The task is to find which of 10 crystals that contain germanium has an effective hole mass of 0.234 mₑ, to within 0.030 mₑ. Calculations with HSE06 in VASP 6.6.1 give the effective hole mass of one candidate at a time.

For each candidate, earlier calculations already provide the band gap. The following table summarises these values.

```
candidate,band gap (eV)
MgGeN2 (R-3m),1.3
Zn2Ge2Sb3P (C2),0.8
Zn2Ge2SbP3 (C2),1.4
In4GeP2Te (I-42m),0.6
MgGeN2 (I-42d),4.1
GeSe2 (P4_12_12),2.1
Ca6SiGeO2 (Fm-3m),0.5
GePbTe2 (Pm),0.9
ZnGeSb2 (I-42d),0.5
MgGeSb2 (I-42d),0.9
```

Earlier results indicate that, within crystals that contain germanium, the effective hole mass is mostly larger where the band gap is larger. This trend guides the selection.

1. We begin with GeSe2 and obtain 0.761 mₑ.
2. Since the value is too high, the search moves to ZnGeSb2, whose band gap is smaller at 0.5 eV. Its result is 0.071 mₑ.
3. The value lies below the target, and MgGeSb2, with a larger band gap of 0.9 eV, comes next. The calculation yields 0.140 mₑ.
4. The linear estimate from the two latest results points to a band gap near 1.4 eV. The closest remaining candidate is Zn2Ge2SbP3, at 1.4 eV, which yields 0.219 mₑ.

With this result, the search has found the crystal it looks for.